# Candidate search for a given transverse speed of sound among crystals that contain arsenic

The question is which of 9 crystals that contain arsenic reaches a transverse speed of sound of 4.16 km/s within 0.08 km/s. Calculations with r2SCAN+D3(BJ) in the unnamed plane-wave code address one candidate at a time.

The volume per atom of each candidate is known from earlier calculations:

\begin{tabular}{lrr}
\hline
candidate & structure & volume per atom (Å³) \\
\hline
In6Sb2As3P & P31m & 29.647 \\
TiNbAsC & P4/mmm & 14.035 \\
In2AsP & R3m & 26.722 \\
Al4AsP3 & Cm & 20.841 \\
In4AsP3 & Cm & 26.054 \\
AlInAsP & P3m1 & 23.901 \\
InAs & zinc blende & 28.082 \\
AsTeS2 & P1 & 29.360 \\
TaAs & I4\_1md & 17.095 \\
\hline
\end{tabular}

The choice relies on earlier results for crystals that contain arsenic: where the volume per atom is larger, the transverse speed of sound is mostly lower.

Candidate 1, In2AsP: transverse speed of sound 2.46 km/s.

That is too low. Next comes a crystal with a smaller volume per atom: TaAs, at 17.095 Å³. It gives 3.00 km/s.

The value is too low. TiNbAsC, with a smaller volume per atom of 14.035 Å³, comes next and gives 4.12 km/s.

This crystal matches the target of 4.16 km/s. The search ends after three runs.